### On the pressure needed for a given density in SrTe (rock salt)

Calculations with PBEsol in Quantum ESPRESSO 7.5 are used to find at which pressure the density of SrTe (rock salt) comes to 4.98 g/cm³, within 0.01 g/cm³. Runs could be performed at 0, 0.5, 1 and 2 GPa and at no other settings.

To begin with, a run at 2 GPa gives 5.23 g/cm³.

The value so far was too high. Since pressure raises the density, the next run moved to 0.5 GPa, which gave 5.04 g/cm³.

By a linear estimate from the last two runs, the target lies at about 0.03 GPa. At 0 GPa, the nearest setting available, the value is 4.97 g/cm³.

The result falls within the tolerance, which concluded the search.